Screening crystals that contain fluorine by minimum direct gap

The aim was to find, among 9 crystals that contain fluorine, one whose minimum direct gap is 2.80 eV to within 0.20 eV, calculating candidates one after another with r2SCAN in the unnamed code.

For each candidate the formation energy is already known from earlier calculations:

| candidate | formation energy (eV/atom) |
|---|---|
| CaSnF6 (Fm-3m) | -3.32 |
| ZrZnF6 (R-3) | -3.49 |
| Li2TiF6 (P4_2/mnm) | -3.51 |
| NaMgF3 (Cmcm) | -3.48 |
| ThK2F6 (P-62m) | -3.90 |
| AuBiF4 (Cmmm) | -1.67 |
| RbBF4 (Cmcm) | -3.23 |
| BaInBO3F2 (P-62c) | -2.93 |
| NaMgF3 (Pnma) | -3.51 |

Earlier results for crystals that contain fluorine show that those with a higher formation energy mostly have a smaller minimum direct gap, which guides the choice among these candidates. The search began with NaMgF3 (Pnma), with a result of 8.05 eV. The result exceeds the target, so the next choice was BaInBO3F2, with its higher formation energy of -2.93 eV/atom. It gives 4.87 eV. Since the result is too high, we chose AuBiF4, whose formation energy is higher at -1.67 eV/atom, and obtained 0.83 eV. Taken together, the results so far and the rule guiding the search place the wanted crystal at a formation energy between -2.93 eV/atom and -1.67 eV/atom, but none of the remaining untried candidates falls in that range. The closest result was that of AuBiF4, at 0.83 eV, so the search ends here after three runs without a match.